For 12 crystals that contain yttrium, the aim was to find one with a refractive index of 2.53, within 0.02. The refractive index was obtained one candidate at a time, with PBEsol in the unnamed code. For each candidate the band gap was known beforehand from earlier calculations, as shown in the following table.

```
candidate    structure  band gap (eV)
YAlO3             R-3c           5.05
BaYSe2F         P4/mmm           1.45
YScAlGaN4           Cm           1.23
LuYO3             C2/m           4.14
LuY2ScO6            Cm           3.90
Lu3YO6              Cm           3.99
YAuS2             R-3m           1.63
LuY3O6              Cm           4.15
YGaO3             R-3c           4.10
Cs2LiYCl6        Fm-3m           4.84
Y2ScCu2AgO6         C2           2.50
YAuSO              R3m           1.38
```

The candidates were chosen with the help of earlier results for crystals that contain yttrium, in which a larger band gap mostly goes together with a lower refractive index.

The first calculation was done for Y2ScCu2AgO6 and gave a refractive index of 2.33. To bring the result up, YAuS2 was taken next, as its band gap of 1.63 eV is smaller. It gave 2.53. This agrees with the target of 2.53 within the tolerance, and the search was concluded with this crystal. In total, two runs were made.